Na3Li3CdBr8 (C2/m): the biaxial strain in the (100) plane required for a given in-plane stress

What biaxial strain in the (100) plane brings the in-plane stress of Na3Li3CdBr8 (C2/m) to 0.6 GPa, within 0.1 GPa? This was settled by calculations with PET-MAD-S 1.6, using UPET. The answer has to be looked for among -1.5, -0.75, +0.75 and +1.5 %, since runs are possible at these settings only.

The search was started at −1.5 %, where −0.7 GPa was obtained. So far the value is too low. The next setting, +0.75 %, was picked on the side indicated by the fact that more stretching needs more tensile stress, and it gave 0.3 GPa. By a linear estimate through the last two runs, about +1.42 % would be needed. At +1.5 %, the nearest setting available, 0.6 GPa was obtained. With this result the target of 0.6 GPa is reached within the tolerance, and the search was ended after three runs.